Find the strain along [0001] under uniaxial stress that brings the density of Cu (hcp) to 8.90 g/cm³ within 0.01 g/cm³. Calculations use PBE in Quantum ESPRESSO 7.5. Restrict the search to -1.6, -0.8, 0, +0.8 and +1.6 %, since these are the only settings at which runs can be carried out.

We start at +0.8 % and obtain 8.82 g/cm³. The value so far is too low. Since stretching a crystal usually lowers its density, the next setting to try is −0.8 %, which gives 8.90 g/cm³. The result agrees with the target of 8.90 g/cm³ within the tolerance, so no further runs are needed.